# Which of the films with (10-10) faces that contain nitrogen has the wanted electron affinity?

Using GPAW 26.7.0 with PBE, candidates from 9 films with (10-10) faces that contain nitrogen are calculated one by one until the electron affinity matches 4.7 eV within 0.1 eV. The crystal structures were relaxed beforehand with PBEsol, a different method from the one used for these values.

Before starting, look at the band gap of the candidates, which earlier calculations provide:

```
candidate       crystal structure                     film  band gap (eV)
Li3N(10-10)                P6/mmm                   12.5 Å          0.896
Ga2BN3(10-10)                   –    8 Å, B at the surface          2.143
Ga4InN5(10-10)                  –  14 Å, In at the surface          0.600
Sc2GaN3(10-10)              P-3m1                   10.8 Å          1.091
BN(10-10)                wurtzite                    8.8 Å          3.761
AlGa2N3(10-10)                  –   8 Å, Al at the surface          1.873
GaN(10-10)                      –   8 Å, Ga at the surface          1.723
Sc2AlN3(10-10)              P-3m1                   10.7 Å          0.956
InN(10-10)               wurtzite                   12.3 Å          0.213
```

For films with (10-10) faces that contain nitrogen, the band gap and the electron affinity mostly move in opposite directions in earlier results, with a larger band gap going with a smaller electron affinity. The choice below follows this.

1. The first candidate is Li3N(10-10), with an electron affinity of 1.9 eV.
2. That is too low, so the next candidate should have a smaller band gap: InN(10-10), with 0.213 eV. It gives 4.9 eV.
3. The last two results, joined by a straight line, point to a band gap of about 0.259 eV. Of those left, Ga4InN5(10-10) with 0.600 eV is nearest. It yields 4.2 eV.

The search ends here with no crystal found. The results and the guiding rule indicate that reaching the target of 4.7 eV would need a band gap between 0.213 eV and 0.600 eV. None of the remaining candidates has a band gap in that interval. Closest was InN(10-10), at 4.9 eV.